At which pressure does the minimum direct gap of MgZn2O3 (P6_3mc) come to 1.513 eV, to within 0.008 eV? This is answered here by PBE+D3 calculations using Quantum ESPRESSO 7.5. All crystal structures had first been relaxed with r2SCAN before the values were calculated. Calculations are available only at the settings 0, 3, 6 and 12 GPa.

The initial run is carried out at 3 GPa and gives 1.478 eV. The value is below the target, and the direction of change is not yet known, so 6 GPa is tried next. It gives 1.517 eV. Agreement with the target within the tolerance is reached, and the search is closed, two runs having been made. The exact target, 1.513 eV, corresponds to about 5.69 GPa when the runs are interpolated.